# Target longitudinal speed of sound among crystals of space group P3m1

The search covers 10 crystals of space group P3m1. Longitudinal speed of sound is calculated successively with MACE-MPA-0 in MACE until a value within 0.2 km/s of 3.0 km/s is found. Mean atomic mass of the candidates, known in advance:

```
candidate    mean atomic mass (u)
MgCdHg8Se10                126.56
CuPdSn2                    101.85
GdLuO3                      76.04
Si5SnC6                     27.60
Si8Ge3Sn                    46.77
Al3P2N                      26.15
CoIrRu                     117.41
Be2CdHgS4                   57.41
EuAl2GaAs                   70.11
MgHgTe2                    120.02
```

Among crystals of space group P3m1, a higher mean atomic mass has mostly gone with a lower longitudinal speed of sound in earlier results, and the search uses this.

For Al3P2N, the first candidate, the calculation gives 7.8 km/s. Since the value is above the target, CoIrRu is chosen for its higher mean atomic mass (117.41 u). Result: 5.9 km/s. Too high. Next candidate with a higher mean atomic mass: MgCdHg8Se10 (126.56 u), result 2.9 km/s. This crystal is the one that was looked for.